The aim was to find the pressure at which the mean nearest-neighbour distance of Si4SnC5 (P3m1) came to 1.9249 Å, within 0.0008 Å. The runs used GFN1-xTB in tblite. Only a fixed set of settings was available for the simulations: 0, 1.5, 3 and 6 GPa.

At 0 GPa, the starting point, the result was 1.9336 Å.

The value so far was too high. Since pressure usually brings the atoms closer together, the next run used 3 GPa, which gave 1.9248 Å. This matched 1.9249 Å closely enough, and the search was complete.